We want to find the biaxial strain in the (001) plane at which VRuO4 (Cmmm) has a density of 5.98 g/cm³, give or take 0.01 g/cm³. To find it, we run PBEsol in Quantum ESPRESSO 7.5. We can only run the calculation at a fixed set of settings, namely -1, -0.5, 0, +0.5 and +1 %.

Starting at 0 %, the result is 6.05 g/cm³.

The current value is too high. It is known that stretching a crystal usually lowers its density. Following that, the next setting is +1 %, with a result of 5.98 g/cm³. This is close enough to the target of 5.98 g/cm³, and we can stop.